The aim here is to find the biaxial strain in the (001) plane at which the volume per atom of ZrTiO4 (Cmmm) equals 11.414 Å³ to within 0.020 Å³. The calculations use PET-OMAD-S+D3(BJ) as implemented in UPET 0.3.1. Calculations are available only at -1, -0.5, 0, +0.5 and +1 %.

The first run, at 0 %, gives 11.336 Å³. It is known that stretching a crystal usually gives it more volume. Given a result that is too low, the search continued with +1 %, which gave 11.487 Å³. A straight line through the previous two results crosses the target at about +0.52 %. Taking the nearest available setting, +0.5 %, yields 11.411 Å³. The result is close enough to 11.414 Å³ to lie within the tolerance, so the search stops here.